Biaxial strain in the (110) plane required for a target density in Ti5C2N3 (I4/mmm)

The question here is at which biaxial strain in the (110) plane the density of Ti5C2N3 (I4/mmm) reaches 5.33 g/cm³, within 0.01 g/cm³. Calculations with GFN1-xTB in tblite are used to answer it. Calculations can be run only at the following settings: -1, -0.5, 0, +0.5 and +1 %.

A first run at 0 % gives 5.36 g/cm³. With the result too high, the choice of the next setting follows from the fact that stretching a crystal usually lowers its density. Running +0.5 % gives 5.33 g/cm³. This is within the tolerance, so the search ends here after two runs.